**Finding the biaxial strain in the plane normal to [001] that gives ZnS (wurtzite) the wanted volume per atom**

Using LDA in the unnamed code, we search for the biaxial strain in the plane normal to [001] that gives ZnS (wurtzite) a volume per atom of 17.83 Å³, within 0.04 Å³. The settings available for the runs were -3, -2.4, -1.8, -1.2, -0.6 and 0 %, and no others.

At −2.4 %, the first calculation gives 17.98 Å³. The value so far is too high. Since stretching a crystal usually gives it more volume, the next setting should lie on the side that corrects this, so we try −3 %, which gives 17.83 Å³. With this result inside the tolerance, we can stop the search.